Finding a target defect formation energy among zirconium vacancies

Goal: pick, from 10 zirconium vacancies, a crystal with a defect formation energy of 5.424 eV within 0.500 eV. The defect formation energy comes from PBE runs in VASP, one candidate at a time. Earlier calculations supply the outward shift of the neighbours for every candidate. The table collects these values.

```
candidate,crystal structure,defect,mean outward shift of neighbours (Å)
ZrHf2CN2,I4/mmm,"Zr vacancy, cell of 29 atoms",0.06
Zr4Co4BiSb3,P-43m,"Zr vacancy (site 1 of 2), cell of 23 atoms",0.01
Ba2ZrSnO6,P4/mmm,"Zr vacancy, cell of 39 atoms",0.13
Zr2SiGeO8,I-4,"Zr vacancy (site 2 of 2), cell of 23 atoms",0.14
ZrAl3,I4/mmm,"Zr vacancy, cell of 31 atoms",-0.06
ZrRe2,P6_3/mmc,"Zr vacancy, cell of 35 atoms",-0.04
Zr2TiPtSi4,Pm,"Zr vacancy (14-fold site), cell of 31 atoms",-0.04
ZrTi2N3,P-3m1,"Zr vacancy, cell of 23 atoms",0.05
ZrN,I4/mmm,"Zr vacancy, −3% biaxial strain in the (001) plane, cell of 31 atoms",0.04
Zr4AlGaC2,P-6m2,"Zr vacancy (site 2 of 2), cell of 31 atoms",0.14
```

The choice draws on earlier results for zirconium vacancies: where the outward shift of the neighbours is larger, the defect formation energy is mostly higher as well.

The first candidate is the Zr vacancy in ZrTi2N3, with a defect formation energy of 2.640 eV.

The result falls short of the target. We move to a larger outward shift of the neighbours and take the Zr vacancy in ZrHf2CN2 (0.06 Å), which yields 5.383 eV.

This crystal meets the target of 5.424 eV, so the search ends after two runs.